Question: at which strain along [110] under uniaxial stress does the mean nearest-neighbour distance of Fe2Co3Ni2 (I4mm) reach 2.469 Å, within 0.001 Å? Answered by calculations with MEAM in LAMMPS. Available settings for the runs: 0, +1.2, +2.4 and +3.6 %. No other values can be run.

The first calculation, at 0 %, yields 2.491 Å.

The starting setting was the end of the available range, and its value was too high. The search can move in one direction only. Next: +1.2 %, giving 2.485 Å.

A linear estimate gives about +4.4 %. Run at +3.6 %, nearest possible: 2.469 Å.

The target was 2.469 Å, and this result is within tolerance. Done.